Finding a crystal with a set mean nearest-neighbour distance among crystals of two elements

Which of 10 crystals of two elements has a mean nearest-neighbour distance of 2.558 Å, within 0.050 Å? The search answers this by calculating one candidate at a time with MACE-MPA-0 in MACE 0.3.16. The mean atomic mass is known for all candidates. The table lists it.

```
candidate    structure  mean atomic mass (u)
CuAg         CsCl type                  85.7
YMg2       cubic Laves                  45.8
PtSi              Pmmn                 111.6
MgIn              R-3m                  69.6
CrN            WC type                  33.0
SiO2            P6_422                  20.0
TiO2             Fd-3m                  26.6
CrSi2           I4/mmm                  36.1
V2Si          P6_3/mmc                  43.3
Al2Ir            P-62m                  82.1
```

For crystals of two elements, earlier results link mean atomic mass and mean nearest-neighbour distance. A higher value of one mostly comes with a higher value of the other. The choice of candidates follows this.

The first run is for SiO2. It gives 1.622 Å.

This result is too low. A crystal with a higher mean atomic mass is therefore next. This is Al2Ir, with a mean atomic mass of 82.1 u. It gives 2.584 Å.

This is within the tolerance. This crystal is the one sought.